# Search among crystals of space group P4/nmm for a given maximum zone-centre phonon frequency without LO shift

This search covers 15 crystals of space group P4/nmm, and the aim is a maximum zone-centre phonon frequency without LO shift of 198.97 cm⁻¹ within 20.00 cm⁻¹. Candidates are calculated one by one with SevenNet-0 in SevenNet. For each candidate, the volume per atom is already known from earlier calculations:

```
candidate   volume per atom (Å³)
YScN2                      13.27
LiBeAs                     14.55
ThSbS                      25.67
YMoSi                      19.56
NbAlC                      12.91
ThSbTe                     30.17
InAuSb                     26.08
InAuBi                     27.53
CaTi2Sn2                   25.11
LaMnAs                     20.93
ThSbSe                     26.95
InAuSn                     25.65
BaSrHfSnO6                 14.41
NiRuGe                     13.41
BaCdSbF                    26.63
```

Among crystals of space group P4/nmm, a larger volume per atom has mostly gone with a lower maximum zone-centre phonon frequency without LO shift in earlier results. The choice of candidates follows this trend.

First in line is YMoSi, whose maximum zone-centre phonon frequency without LO shift is 268.85 cm⁻¹.

Since the result is above the target, the next candidate has a larger volume per atom. The choice is LaMnAs (20.93 Å³), which gives 201.04 cm⁻¹.

With this result, the crystal sought has been found.